The pressure at which Ba (bcc) has the wanted density

I looked for the pressure at which the density of Ba (bcc) hits 4.57 g/cm³ (tolerance 0.10 g/cm³), using PET-OMAD-S in UPET. Runs are only available at 0, 1.5, 3, 4.5 and 6 GPa.

First run at 0 GPa, result 3.93 g/cm³.
The value is too low, and since pressure raises the density, the next run uses 3 GPa. It gives 5.12 g/cm³.
The last two runs, joined by a straight line, put the target near 1.6 GPa. The closest available, 1.5 GPa, gives 4.56 g/cm³.
That is within the tolerance, so the search stops here.